### Shortest interatomic distance of LiNbO3 (R3c) tuned by shear strain ε_xz

Task: find the shear strain ε_xz at which the shortest interatomic distance of LiNbO3 (R3c) reached 1.877 Å, within 0.001 Å. Calculations were run with PBEsol in the unnamed plane-wave code. Settings available for the runs: 0, +0.4, +0.8 and +1.2 %. Nothing in between could be run.

The first run, at 0 %, gave 1.882 Å.

The first run had used a setting at one end of the range, and its result was too high. Only settings on one side were left, so +0.8 % came next. It gave 1.873 Å.

A straight line through the last two runs reached the target at about +0.44 %. The nearest available setting was +0.4 %, which gave 1.877 Å.

The result lay within the tolerance, so the search stopped there.

All runs described above are listed below in the order they were made.

\begin{tabular}{lr}
\hline
strain (\%) & shortest distance (Å) \\
\hline
0 & 1.882 \\
0.8 & 1.873 \\
0.4 & 1.877 \\
\hline
\end{tabular}